A crystal with a set formation energy, chosen from crystals that contain niobium

The task is to find, among 15 crystals that contain niobium, a crystal whose formation energy lies within 0.08 eV/atom of -2.77 eV/atom. Candidates are calculated one after the other with PBEsol in VASP 6.6.1. Values of the volume per atom for all candidates come from earlier calculations and are shown here.

| candidate | volume per atom (Å³) |
|---|---|
| Nb3CN2 (C2/m) | 10.7 |
| TaNbAsP (Pmm2) | 16.3 |
| Ta5NbN6 (P-62m) | 11.2 |
| NbFeAs (half-Heusler) | 14.9 |
| TiTaNbN3 (Imm2) | 10.1 |
| Nb2SiAs (P6_3/mmc) | 17.1 |
| Li2Nb3MnO8 (R3m) | 11.3 |
| NbAgS3 (R3c) | 19.6 |
| NaNbO3 (P4/mbm) | 11.9 |
| Nb3NiSi4 (Pm) | 14.4 |
| NbWMo2 (Cmmm) | 15.9 |
| TaNbS5 (Cm) | 24.7 |
| Li2NbAgS4 (P-42m) | 26.6 |
| Nb5TeSeS2 (Cm) | 18.0 |
| TiNbO4 (I4_1/a) | 10.1 |

Earlier results for crystals that contain niobium show that those with a larger volume per atom mostly have a higher formation energy. This guides the choice of the next candidate.

Starting with NaNbO3, the calculation gives -2.60 eV/atom. The result lies above the target. The next candidate therefore has a smaller volume per atom: Ta5NbN6, at 11.2 Å³, which gives -1.37 eV/atom. Against the rule of thumb, Ta5NbN6 took the result further from the target. The volume per atom is therefore not all that matters, and the search proceeds. With the value too high, a candidate with a smaller volume per atom follows. TiNbO4, whose volume per atom is 10.1 Å³, gives -2.82 eV/atom. The search ends here, as this crystal is the one that was looked for.